## How a crystal with a target longitudinal speed of sound is picked out from crystals of space group Amm2 that contain platinum

The task is to find which of 13 crystals of space group Amm2 that contain platinum has a longitudinal speed of sound of 5.08 km/s, within 0.06 km/s. For this, the longitudinal speed of sound of one candidate after another is calculated with MACE-MPA-0, using MACE.

The following table lists the mean atomic mass of each candidate, which is already known.

```
candidate,mean atomic mass (u)
La2Zn3Pt3,132.40
Pd3PtSi2Ge2,89.47
TiFe3NiPt,78.20
Pd3PtRu2Si3,88.97
NiPtGe,108.80
NiPt5SiGe3,128.01
Ni3Pd2PtSi3,74.25
Ni2Pd2PtRuSi3,78.96
Co3Pd2PtSi3,74.33
PtIr3Si2Ge2,121.65
Co3PtSi4,60.53
Pd3PtSi4,78.34
Co3PtSi2Ge2,71.66
```

From earlier results it is known that, for crystals of space group Amm2 that contain platinum, the longitudinal speed of sound is mostly lower when the mean atomic mass is higher. This rule, which is limited to crystals of space group Amm2 that contain platinum, is followed here.

The calculation is first made for La2Zn3Pt3, giving 3.17 km/s. This result is too low, so a crystal with a lower mean atomic mass is chosen next: Co3PtSi4, whose mean atomic mass is 60.53 u. It gives 5.49 km/s. From the last two results, a straight line suggests a mean atomic mass of about 73.23 u. The candidate closest to this is Ni3Pd2PtSi3, with 74.25 u, and a value of 5.21 km/s is found. A linear estimate from the last two results gives a mean atomic mass of about 80.62 u for the target. Among those left, Ni2Pd2PtRuSi3 is nearest with 78.96 u. It gives 5.21 km/s. This result is too high, so a crystal with a higher mean atomic mass is chosen next: Pd3PtSi2Ge2, whose mean atomic mass is 89.47 u. It gives 4.48 km/s. A lower mean atomic mass should bring the value up, so Pd3PtRu2Si3 is chosen, with 88.97 u. Its result is 5.13 km/s. The target, 5.08 km/s, is met within the tolerance, so the search ends with this crystal after six runs.